We ask which of 10 crystals of space group R-3m has a density of 7.555 g/cm³, within 0.200 g/cm³. The density is calculated with PET-OMAD-S in UPET, one candidate at a time. We start from the mean atomic mass of the candidates, which is known and listed here.

```
candidate	mean atomic mass (u)
Mg2Zn3O5	32
TlBiSe2	143
YZrN2	52
AgSbTe2	121
RbKH2	32
Rb3Y2P3	66
Mg2HfB6	32
RbLuS2	81
Zr2Nb3N5	53
TlSbTe2	145
```

The choice of candidates is guided by earlier results for crystals of space group R-3m, in which a higher mean atomic mass usually came with a higher density. Starting with Rb3Y2P3, we obtain a density of 2.647 g/cm³. Since the value is too low, we move to a crystal with a higher mean atomic mass, namely TlSbTe2 at 145 u. Its result is 7.492 g/cm³. This crystal is therefore the one being looked for, and the search stops.